We search 11 crystals of space group Cm that contain sulfur for a band gap of 2.59 eV, within 0.06 eV, using RPBE calculations in GPAW, one candidate after another. The crystal structures were relaxed beforehand with PBE, a different method from the one used for these values. Known in advance is the mean atomic mass of each candidate, as listed here:

| candidate | mean atomic mass (u) |
|---|---|
| Mn2TeS | 67.38 |
| Cd2TeS | 96.12 |
| Li3PSeS3 | 28.37 |
| Pb3TeSeS | 143.37 |
| Cd4Se3S | 89.83 |
| SiGe2PbS5 | 60.09 |
| MnZnS2 | 46.11 |
| Hg4Se3S | 133.92 |
| Ge3TeSeS | 76.09 |
| SiGe2SnS5 | 50.26 |
| AlGa2InS6 | 47.36 |

Among crystals of space group Cm that contain sulfur, earlier results show that a higher mean atomic mass mostly goes with a smaller band gap. We use this to choose the next candidate.

As a first candidate, MnZnS2 gives 1.38 eV.

The result is too low, so the search moves to a lower mean atomic mass. For Li3PSeS3, with 28.37 u, the value is 2.56 eV.

That is within the tolerance, so this crystal is the answer, found after two runs.